At which pressure does the change in volume per atom of GeSe (rock salt) come to −6.3 %, within 0.3 %? Calculations with PBEsol, carried out in SIESTA 5.4.2, are used to answer this. Only the settings 1.5, 3, 4.5 and 6 GPa are available for the runs.

The first run, at 6 GPa, gives −7.6 %. The first run, at the extreme setting, gave a value that was too low, which leaves only one direction open. The run at 3 GPa comes next and yields −4.1 %. A straight line through the last two runs reaches the target at about 4.9 GPa. The nearest available setting is 4.5 GPa, which gives −6.1 %. This result is acceptable within the tolerance, which ends the search.